Using LAK in VASP 6.6.1, we went through 9 films that contain yttrium one candidate at a time, looking for one with an ionisation energy of 3.910 eV, within 0.060 eV. The crystal structures had been relaxed with PBEsol before these calculations. For reference, the table below lists the band gap of each candidate, taken from earlier calculations.

| candidate | crystal structure | film | band gap (eV) |
|---|---|---|---|
| YOF(0001) | R-3m | 18.8 Å | 5.3 |
| Y2ScAlO6(11-20) | P-6m2 | 5.3 Å | 3.3 |
| YHSe(11-20) | P-6m2 | 5.7 Å | 1.6 |
| YSc4N5(110) | I4/m | 20.4 Å | 0.7 |
| YScIn2N4(010) | – | 9 Å, Y at the surface | 1.7 |
| YInN2(001) | I4_1/amd | 11.6 Å | 0.5 |
| LaYO3(11-20) | P3m1 | 7.6 Å | 3.2 |
| YAl2N3(110) | Cmc2_1 | 15.0 Å | 2.4 |
| Na2YBiS4(11-20) | – | 8 Å, Y at the surface | 3.2 |

In earlier results for films that contain yttrium, candidates with a larger band gap mostly also had a higher ionisation energy, so we let the band gap steer the search. First in line is LaYO3(11-20). Its ionisation energy is 4.425 eV. Being above the target, this calls for a candidate with a smaller band gap. YScIn2N4(010), at 1.7 eV, gives 3.592 eV. Following a straight line through the previous two results, the target lies at a band gap of about 2.3 eV. We therefore take YAl2N3(110), whose band gap of 2.4 eV is closest among the rest, and obtain 3.932 eV. That result lies within the tolerance, which makes this crystal the one sought. The search took three runs in total.